We look for the thickness of a film with (110) faces that brings the density of states near the Fermi level of Al2CoRu (P4/mmm) to 0.89 states/eV per atom (tolerance 0.03 states/eV per atom), calculating with LDA (VWN) in FLEUR. The crystal structures were relaxed beforehand with PBEsol. Only the settings 4.1, 6.2, 8.2 and 10.3 Å are available for runs.

Starting at 6.2 Å, the result is 1.13 states/eV per atom.

The result lies above the target. To find the direction, a second run at 10.3 Å follows, giving 0.82 states/eV per atom.

With the target between 6.2 Å and 10.3 Å, 8.2 Å is the next setting. The result is 0.90 states/eV per atom.

This is within the tolerance, so the search ends.